Which of the crystals that contain hafnium has the band gap we need

Goal: find, among 13 crystals that contain hafnium, a crystal whose band gap is 3.623 eV give or take 0.200 eV. Method: G0W0@PBE, code: VASP, one crystal per run. We did not relax the structures again here. They come from an earlier relaxation with PBE.

For every candidate we already know the mean atomic mass. It is listed below.

| candidate | mean atomic mass (u) |
|---|---|
| HfIn2GeO7 (Cm) | 53.89 |
| BaHf2SnO6 (P4/mmm) | 70.90 |
| MgHf2ZnO6 (R3) | 54.27 |
| Zr2HfSnO8 (P-4m2) | 50.64 |
| HfTiPb2O6 (Pmm2) | 73.68 |
| ZrHf3O8 (P-43m) | 62.89 |
| RbKHfCl6 (F-43m) | 57.31 |
| ZrHfPb2O6 (P4mm) | 78.01 |
| HfSe2 (P4_2/nmc) | 112.14 |
| HfSi2O6 (C2) | 36.74 |
| Zr2HfO6 (P-3m1) | 50.77 |
| Zr3HfO8 (P-4m2) | 48.35 |
| Zr3HfS8 (P-4m2) | 59.05 |

Earlier results tell us that for crystals that contain hafnium, the band gap is mostly smaller when the mean atomic mass is higher. That guides the choice here.

We start with Zr3HfO8, which gives 5.645 eV.

That is too high, so next we take a crystal with a higher mean atomic mass: BaHf2SnO6, whose mean atomic mass is 70.90 u. It gives 4.058 eV.

From the two latest results, a straight line gives a mean atomic mass of roughly 77.08 u. Among those left, ZrHfPb2O6 is nearest with 78.01 u, and its result is 2.678 eV.

A straight line through the last two results puts the target at a mean atomic mass of about 73.14 u. Of the candidates left, HfTiPb2O6 comes nearest (73.68 u), and it gives 3.578 eV.

The result lies within the tolerance, so this crystal is the one we wanted.